Take 11 arsenic-doped crystals. We're looking for a substitution energy of 1.558 eV, to within 0.050 eV. We compute one candidate at a time, with PBE+D3(BJ) in GPAW.

First, the change in volume per atom of each candidate. These come from earlier calculations.

<table>
<tr><th>candidate</th><th>crystal structure</th><th>defect</th><th>change in volume (%)</th></tr>
<tr><td>NbWSe4</td><td>P-3m1</td><td>As-doped, cell of 36 atoms</td><td>−0.453</td></tr>
<tr><td>InSe</td><td>P6_3/mmc</td><td>As-doped, cell of 32 atoms</td><td>−0.367</td></tr>
<tr><td>W4Te3Se5</td><td>P3m1</td><td>As-doped, cell of 36 atoms</td><td>−1.135</td></tr>
<tr><td>WTeS</td><td>P-3m1</td><td>As-doped, −2.25% biaxial strain in the (0001) plane, cell of 24 atoms</td><td>−1.506</td></tr>
<tr><td>Ga2TeSe</td><td>P-6m2</td><td>As-doped, cell of 32 atoms</td><td>−2.207</td></tr>
<tr><td>Ga2CS</td><td>R3m</td><td>As-doped, cell of 28 atoms</td><td>0.799</td></tr>
<tr><td>VMoS4</td><td>P-6m2</td><td>As-doped, cell of 24 atoms</td><td>−0.640</td></tr>
<tr><td>PtSn2S6</td><td>P-3m1</td><td>As-doped, cell of 36 atoms</td><td>−0.703</td></tr>
<tr><td>Mo2Se3S</td><td>Pmn2_1</td><td>As-doped, cell of 24 atoms</td><td>−1.283</td></tr>
<tr><td>NbMoSe3S</td><td>P3m1</td><td>As-doped, cell of 36 atoms</td><td>0.083</td></tr>
<tr><td>WMoSe3S</td><td>P3m1</td><td>As-doped, cell of 24 atoms</td><td>−0.952</td></tr>
</table>

Here is a useful trend. Among arsenic-doped crystals, when the change in volume per atom is larger, the substitution energy is mostly higher too. Earlier results show this. We follow it. For As-doped PtSn2S6, the substitution energy is 0.883 eV. That's our starting point. Below target. Next is As-doped NbMoSe3S, whose change in volume per atom is larger, at 0.083 %. We get 2.183 eV. The straight line through the last two results hits the target near −0.295 % in change in volume per atom. Of the crystals left, As-doped InSe is nearest, with −0.367 %. It comes out at 1.563 eV. So this is the crystal we were looking for.